For LiC (Immm), the strain along [001] under uniaxial stress required to bring the volume per atom to 12.03 Å³, within 0.02 Å³, was established by a series of PET-MAD-S 1.6 calculations with UPET. Only the settings -1.5, 0, +1.5 and +3 % could be sampled in the calculations.

The search was started at -1.5 %, where 11.61 Å³ was found. The value obtained so far was too low. Since stretching a crystal usually gives it more volume, the search moved to +1.5 %, which gave 11.89 Å³. From a straight line through the two most recent points, the target is expected at about +3.0 %. The run at +3 %, the nearest available setting, yielded 12.03 Å³. The deviation from the target of 12.03 Å³ is smaller than the tolerance, and the search was stopped at this point.